Choosing the biaxial strain in the (001) plane for GaAl3N4 (P-43m) to reach a set minimum direct gap

The target is a minimum direct gap of 4.63 eV for GaAl3N4 (P-43m), to within 0.01 eV. Runs with HSE06@PBE in GPAW 26.7.0 at different values of the biaxial strain in the (001) plane are used to locate it. Structural relaxation had been done separately, with PBEsol, prior to the calculations reported here. The calculations are restricted to the following settings: -3, -2, -1 and 0 %.

The initial setting is 0 %, and it gives 4.68 eV.

Since the value from the first run is too high and that run already used the end of the range, every remaining candidate lies on one side. The next candidate, -2 %, gives 4.58 eV.

From a straight line through the latest two values, the target falls at roughly -1.0 %. Running the nearest setting, -1 %, gives 4.63 eV.

The result is close enough to the target of 4.63 eV, and the search stops after three runs.

The table below lists all runs described above, in the order in which they were made.

```
strain (%)  minimum direct gap (eV)
0                              4.68
-2                             4.58
-1                             4.63
```